## Finding the pressure that gives BaCl2 (fluorite) a chosen lattice parameter a

Using LDA in ABINIT, we look for the pressure at which the lattice parameter a of BaCl2 (fluorite) equals 6.869 Å to within 0.010 Å. Only the settings 0, 2, 4 and 6 GPa can be computed, and the search is restricted to these values.

We start at 0 GPa and obtain 7.141 Å. The result so far is too high, and pressure usually shortens the lattice parameters. On that basis the search continues with 2 GPa, which returns 7.031 Å. The last step went the right way but not far enough, so we go on to 4 GPa. It gives 6.941 Å. Following a straight line through the last two runs leads to roughly 5.6 GPa. The closest available setting, 6 GPa, yields 6.864 Å. Since this is within the tolerance, we stop here.